Using r2SCAN in the unnamed code, I search for the biaxial strain in the (001) plane at which the c-axis product of resistivity and mean free path of Al (fcc) equals 5.204 ×10⁻¹⁶ Ω m², within 0.020 ×10⁻¹⁶ Ω m². I can only run the calculation at the following settings: -1.5, -0.75, +0.75 and +1.5 %.

A run at +1.5 % comes first, and it yields 5.525 ×10⁻¹⁶ Ω m². Since I began at an extreme setting and the value was too high, every remaining candidate lies on one side of it. I therefore move to +0.75 % and obtain 5.476 ×10⁻¹⁶ Ω m². The last step went the right way but not far enough, so I go further, to -0.75 %. It gives 5.308 ×10⁻¹⁶ Ω m². A linear estimate based on the last two runs gives about -1.68 %. Since -1.5 % is the nearest setting available, I run it and find 5.194 ×10⁻¹⁶ Ω m². The result is close enough to the target, so I end the search after four runs.